Worked example: which pressure yields the wanted band gap for Mg3ZnO4 (Pm-3m)

Problem: at which pressure does the band gap of Mg3ZnO4 (Pm-3m) reach 2.347 eV, within 0.030 eV? We answer this with calculations using PBE+D4 in CP2K. The calculations are limited to the settings 0, 5, 10, 15 and 20 GPa.

At 0 GPa, the calculation gives 2.032 eV.

A first result below the target at the outermost setting leaves only one direction open. The search therefore turns to 10 GPa and finds 2.348 eV. The result agrees with the target 2.347 eV within the tolerance. We stop after two runs.